Using PBEsol in GPAW, runs at several settings of biaxial strain in the (100) plane are made until the density of Hf2TiCrN4 (Pmm2) lies within 0.02 g/cm³ of 10.11 g/cm³. Only the following settings are available: -1.6, -0.8, 0, +0.8 and +1.6 %.

At -1.6 %, the first run gives 10.57 g/cm³.

The value so far is too high. Since stretching a crystal usually lowers its density, the next setting is 0 %, which gives 10.33 g/cm³.

By a linear estimate from the last two runs, the target lies near +1.47 %. The closest setting available, +1.6 %, gives 10.10 g/cm³.

Here the result meets the target of 10.11 g/cm³ within the tolerance, and the search is finished.